A target width of the top valence band of 1.41 eV, with a tolerance of 0.01 eV, is set for MgTe (zinc blende). The required isotropic strain is located by calculations with PBE in the unnamed plane-wave code. The available settings are limited to -1.5, -1, -0.5, 0 and +2 %.

The first run, at 0 %, gives 1.39 eV. The value falls short of the target. Since the direction is not known from a single run, a second run is made at −1 %, giving 1.46 eV. A straight line through the last two runs reaches the target at about −0.29 %. The nearest available setting, −0.5 %, gives 1.42 eV. The result is close enough to 1.41 eV, so the search is ended. In total, three runs were made.